**Which share of N replaced by P gives AlB2N3 (I-4m2) the wanted mean nearest-neighbour distance**

The mean nearest-neighbour distance of AlB2N3 (I-4m2) was to be brought to 1.9255 Å, within 0.0200 Å, by choosing the share of N replaced by P. Each run used r2SCAN in VASP 6.6.1. Runs were possible only at 0, 16.7, 50, 83.3 and 100 %.

A first calculation at 16.7 % returned 1.7092 Å.

The value was below the target. With a single run the direction was unknown, so a second run followed at 0 %, giving 1.6486 Å.

A linear estimate from the last two runs put the target near 76 %. The run at 83.3 %, the closest setting available, gave 1.9278 Å.

As this lay within the tolerance, the search stopped here, having used three runs.

The runs were carried out in the following order.

| share replaced (%) | mean nearest-neighbour distance (Å) |
|---|---|
| 16.7 | 1.7092 |
| 0 | 1.6486 |
| 83.3 | 1.9278 |